# A screen of crystals of space group Cmce for a chosen band gap

Which of 9 crystals of space group Cmce has a band gap of 1.34 eV, within 0.06 eV? The band gap is calculated for one candidate at a time with PBEsol in VASP. The mean nearest-neighbour distance of each candidate is known from earlier calculations and is listed in the following table.

```
candidate  mean nearest-neighbour distance (Å)
KBeN                                     2.046
CoSi2                                    2.325
Ga                                       2.477
La2Ni3                                   2.641
Bi2TeO6                                  2.073
LaSeO                                    2.395
SrSiN2                                   1.936
WBi2O6                                   2.052
Sn                                       3.004
```

Earlier results for crystals of space group Cmce show that those with a larger mean nearest-neighbour distance mostly have a smaller band gap. This tendency guides the choice among the candidates. A first calculation for LaSeO yields 0.42 eV. Since the result is too low, the next candidate should have a smaller mean nearest-neighbour distance. We choose KBeN, with 2.046 Å, and obtain 1.50 eV. The last two results define a straight line that reaches the target at a mean nearest-neighbour distance of about 2.098 Å. The nearest candidate still available is Bi2TeO6, with 2.073 Å, and its result is 1.33 eV. This value agrees with the target of 1.34 eV within the tolerance, so this crystal is the one looked for.